The goal is a crystal with an effective hole mass of 0.29 mₑ. A deviation of up to 0.01 mₑ is accepted. There are 9 crystals that contain arsenic to choose from. We calculate them one by one with GLLB-SC in GPAW. All structures were first relaxed with HSE06. The calculations here used those structures.

Earlier calculations give the minimum direct gap of each candidate. The table lists these values.

<table>
<tr><th>candidate</th><th>minimum direct gap (eV)</th></tr>
<tr><td>Mg2SiSnAs4 (I-4)</td><td>2.18</td></tr>
<tr><td>GaBAsP (R3m)</td><td>1.59</td></tr>
<tr><td>ZnSnAsP (I2_12_12_1)</td><td>0.87</td></tr>
<tr><td>MgGeAs2 (I-42d)</td><td>1.60</td></tr>
<tr><td>B2SbAs (Cm)</td><td>0.92</td></tr>
<tr><td>SrCa2AsN (P4/mmm)</td><td>1.75</td></tr>
<tr><td>Be2GeSnAs4 (I-4)</td><td>1.43</td></tr>
<tr><td>KMg4As2P (P4/mmm)</td><td>2.75</td></tr>
<tr><td>B8SbAsP6 (Amm2)</td><td>1.63</td></tr>
</table>

Earlier work on crystals that contain arsenic shows a trend. A larger minimum direct gap mostly comes with a larger effective hole mass. The next candidate is chosen with this in mind.

1. The first candidate is Be2GeSnAs4. Its effective hole mass comes out at 0.19 mₑ.
2. The result is too low. We turn to a larger minimum direct gap and choose SrCa2AsN (1.75 eV). It yields 0.35 mₑ.
3. From the last two results, a linear estimate gives a minimum direct gap of about 1.63 eV. Among the remaining crystals, B8SbAsP6 is nearest, at 1.63 eV. The calculation gives 0.28 mₑ.

This is the crystal that was sought.